The question here is at which biaxial strain in the (100) plane the volume per atom of Ni8Si7Ge (Pm) reaches 11.62 Å³, within 0.03 Å³. Calculations with PBEsol in VASP are used to answer it. Calculations are available only at the following settings: -3, -1.5, 0, +1.5 and +3 %.

We begin at 0 % and obtain 11.98 Å³. The value so far is too high. Since stretching a crystal usually gives it more volume, the next setting to try is -1.5 %, which gives 11.79 Å³. The last two runs, joined by a straight line, suggest about -2.8 %. We therefore try -3 %, the nearest available setting, which gives 11.63 Å³. This is within the tolerance, so the search ends here after three runs.

For reference, all of the runs discussed so far are collected in the following table in the order in which they were made.

```
strain (%)  volume per atom (Å³)
0                          11.98
-1.5                       11.79
-3                         11.63
```